Target: a Young's modulus of 301.24 GPa, within 10.00 GPa, among 8 crystals of space group P4/mmm. Each candidate is calculated separately with LDA in the unnamed plane-wave code. The candidates and their mean nearest-neighbour distance, taken from earlier calculations:

\begin{tabular}{lr}
\hline
candidate & mean nearest-neighbour distance (Å) \\
\hline
Al3Co & 2.494 \\
Ge2SnPbSe4 & 2.888 \\
Mn6NiIrN2 & 1.972 \\
ReMoO6 & 1.857 \\
Mn6ZnGeC2 & 2.007 \\
HfTiN2 & 2.168 \\
ZnCr6GeC2 & 2.036 \\
TiRuPb2O6 & 2.090 \\
\hline
\end{tabular}

Among crystals of space group P4/mmm, a larger mean nearest-neighbour distance mostly goes with a lower Young's modulus, according to earlier results. The choice of the next candidate follows this trend. The search begins with TiRuPb2O6, for which the calculated Young's modulus is 236.99 GPa. This is too low, so a crystal with a smaller mean nearest-neighbour distance is next: Mn6NiIrN2, with a mean nearest-neighbour distance of 1.972 Å. It gives 474.12 GPa. From the last two results, a linear estimate places the target at a mean nearest-neighbour distance of about 2.058 Å. The candidate nearest to this is ZnCr6GeC2, with a mean nearest-neighbour distance of 2.036 Å. It gives 279.38 GPa. A straight line through the previous two results gives a mean nearest-neighbour distance of about 2.029 Å for the target. Next is Mn6ZnGeC2 (2.007 Å), the nearest remaining, with 335.17 GPa. The closest result was that of ZnCr6GeC2, 279.38 GPa. By the computed values and the search rule, the wanted mean nearest-neighbour distance lies between 2.007 Å and 2.036 Å. The list of untried candidates contains none in this range, and the search ends here without a match.